The goal here is to find the biaxial strain in the (001) plane at which GaInAs2 (P-4m2) has a maximum zone-centre phonon frequency without LO shift of 225.3 cm⁻¹, within 0.5 cm⁻¹. We answer this with revPBE, using GPAW. Calculations are available at -1.5, -0.75, 0, +0.75 and +1.5 % and at no other settings.

A first calculation at -0.75 % yields 228.3 cm⁻¹. The result lies too high. One point alone does not show the trend, so we add a run at -1.5 %, which yields 231.7 cm⁻¹. Following a straight line through the last two points, the target should lie near -0.09 %. So the next run is at 0 %, the closest setting, and gives 225.3 cm⁻¹. Since this is close enough to 225.3 cm⁻¹, the search is complete.